Among 10 crystals of space group P4/mmm, we seek one with a band gap of 1.540 eV within 0.080 eV. The band gap is calculated for one candidate at a time with PBEsol in VASP 6.6.1. All calculations were performed on structures previously relaxed at the r2SCAN level. The mean atomic mass of each candidate, already known, is listed below.

```
candidate    mean atomic mass (u)
Ga5Sb4N                        85
Ga5Sb4P                        87
KLaNb2O6                       46
CsLiZnF4                       40
Ba2YCu3O8                      49
HfAl2PbO6                      54
HfAl2SnO6                      45
Ba2HfPbO6                      76
Ba4SrSn5O15                    59
Ga5Sb4As                       91
```

For crystals of space group P4/mmm, prior data suggest that the mean atomic mass and the band gap move in opposite directions: a higher mean atomic mass mostly coincides with a smaller band gap. This relation is used to guide the search.

For the first candidate, Ga5Sb4P, the calculation yields 0.000 eV. With the result too low, Ba4SrSn5O15 is selected for its lower mean atomic mass (59 u). Its calculated value is 0.779 eV. The result being too low, the search proceeds to KLaNb2O6, whose mean atomic mass of 46 u is lower. It returns 0.000 eV. The result for KLaNb2O6 moved away from the target, contrary to the rule of thumb, indicating that the mean atomic mass is not the only factor. The search continues. With the result too low, CsLiZnF4 is selected for its lower mean atomic mass (40 u). Its calculated value is 3.861 eV. A linear estimate from the two most recent results suggests a mean atomic mass of approximately 44 u. The nearest remaining candidate is HfAl2SnO6, with 45 u, which yields 1.514 eV. This identifies the crystal sought, and no further candidates need to be examined.